The aim was to find the biaxial strain in its plane at which the maximum zone-centre phonon frequency without LO shift of BiSbTeSe2 (single layer) came to 170 cm⁻¹, within 1 cm⁻¹. The runs used PBE in GPAW 26.7.0. Only a fixed set of settings was available for the simulations: 0, +1, +2 and +3 %.

Starting at 0 %, the calculation returned 180 cm⁻¹.

An extreme setting opened the search and produced a value above the target. The next step therefore went the only way left, to +2 %, where the result was 170 cm⁻¹. The value was within the tolerance of the target, which ended the search after two runs.